Our task is to find the biaxial strain in the (001) plane at which In3As2P (I-4m2) has a mean nearest-neighbour distance of 2.6104 Å, within 0.0020 Å. We shall do this by running PBEsol calculations in GPAW 26.7.0. Runs are possible at -1.5, 0, +1.5 and +3 %, and at no other settings in between or beyond these.

A first run at 0 % returns 2.5923 Å. So far the value is too low. Since stretching a crystal usually moves its atoms apart, the next setting to try is +3 %, which gives 2.6157 Å.

Since the target falls between the values at 0 % and +3 %, the next run is at +1.5 %, in between. This gives 2.6037 Å. The settings +1.5 % and +3 % are neighbours, and the target of 2.6104 Å lies between their results, but neither result is within the tolerance. The closest is +3 %, with 2.6157 Å. A straight line between the two results would reach the target at about +2.3 %.